Here we look for a crystal with an estimated Vickers hardness of 2.5 GPa, within 0.1 GPa, among 16 crystals that contain arsenic. One candidate at a time is calculated with SevenNet-0 using SevenNet 0.13.0. The table below collects the bulk modulus for all candidates, known from earlier calculations.

```
candidate,structure,bulk modulus (GPa)
Al4BSb2As3,Imm2,71.14
GaIn4AsP4,R3m,53.28
Al5InSbAs4P,Cm,62.68
Al5InAs6,Pmm2,61.93
GaInSbAs,I2_12_12_1,43.45
GaIn5As2N4,P31m,80.47
Ga6SbAsP4,Cm,66.57
AlAs,zinc blende,68.98
In5As4P,I-4,44.06
GaIn2As2P,P3m1,49.87
Al2AsP,P3m1,80.06
Al2In3As5,Imm2,49.93
Al4As3P,Cm,76.62
Al2AsP,P-4m2,82.69
Al5AsP4,I-4m2,84.34
In3SbAsP,P3m1,39.47
```

Among crystals that contain arsenic, those with a higher bulk modulus have mostly shown a higher estimated Vickers hardness in earlier results. That rule guides the choice here.

Starting with Al2AsP (P3m1), the calculation yields 5.4 GPa. That is too high, so next is a crystal with a lower bulk modulus: In3SbAsP, at 39.47 GPa. It gives 2.1 GPa. From the last two results, a linear estimate points to a bulk modulus of roughly 44.39 GPa. We try In5As4P, whose bulk modulus of 44.06 GPa is nearest, and obtain 2.8 GPa. A straight line through the last two results puts the target at a bulk modulus of about 42.09 GPa. Among the crystals left, GaInSbAs comes nearest (43.45 GPa), and it gives 2.5 GPa. This is the crystal we were looking for, so the search is finished.